The question here is which of 13 crystals that contain carbon has a bulk modulus of 250.34 GPa, within 9.00 GPa. The bulk modulus is calculated for one candidate at a time with PET-OMAD-S in UPET. The table below lists the formation energy of each candidate, taken from earlier calculations.

```
candidate        formation energy (eV/atom)
TaV3C4 (Cmmm)                         -0.54
TaNbC (P3m1)                          -0.60
Ti4Ge3C (Pm)                          -0.26
HfSi5Ge5C (Cm)                         0.06
ZrV3C4 (Pm-3m)                        -0.48
K2PtC2 (P-3m1)                        -0.03
YTaC2 (R-3m)                          -0.57
TiTaC2 (R-3m)                         -0.88
SiSn8C (Imm2)                          0.36
Hf2TaC3 (Immm)                        -0.96
Ge7C (P3m1)                            0.32
Si7SnC8 (F-43m)                       -0.07
Hf3CN2 (P2/m)                         -1.69
```

As earlier results for crystals that contain carbon show, those with a higher formation energy tend to have a lower bulk modulus, which serves as a guide in choosing candidates.

The first candidate is HfSi5Ge5C, with a bulk modulus of 87.90 GPa. Next comes Hf2TaC3, chosen for its lower formation energy of -0.96 eV/atom because the last result was too low, and it yields 257.20 GPa. Here the tolerance is met, and this crystal is the one that was looked for.